## Which of the crystals of space group C2/m that contain oxygen has the wanted volume per atom?

Here it is shown how one of 12 crystals of space group C2/m that contain oxygen can be found with a volume per atom within 0.3 Å³ of 11.4 Å³. Each calculation is made with PET-MAD-S 1.6 in UPET and covers a single candidate.

The following table lists the mean atomic mass of each candidate, which is already known.

\begin{tabular}{lr}
\hline
candidate & mean atomic mass (u) \\
\hline
WPb2O5 & 84.78 \\
Ir3RuO8 & 67.14 \\
CrPb2O5 & 68.30 \\
NbGaO4 & 37.77 \\
LuNbO4 & 55.31 \\
Sr4TaAlO8 & 49.03 \\
MgTiCu2O4 & 32.91 \\
Al2O3 & 20.39 \\
MoPb2O5 & 73.79 \\
Cd5HgO6 & 71.55 \\
Lu2Si2O7 & 47.10 \\
SiGeO4 & 27.45 \\
\hline
\end{tabular}

From earlier results it is known that, for crystals of space group C2/m that contain oxygen, the volume per atom is mostly larger when the mean atomic mass is higher. This rule, which is limited to crystals of space group C2/m that contain oxygen, is followed here. The calculation is first made for NbGaO4, giving 12.5 Å³. The result lies above the target. For this reason SiGeO4 is taken next, as its mean atomic mass is lower (27.45 u). A value of 9.4 Å³ is obtained. A straight line through the last two results puts the target at a mean atomic mass of about 34.11 u. Of the remaining candidates, MgTiCu2O4 comes nearest, with 32.91 u, and gives 11.3 Å³. Since the result is close enough to the target, 11.4 Å³, this crystal is taken as the answer.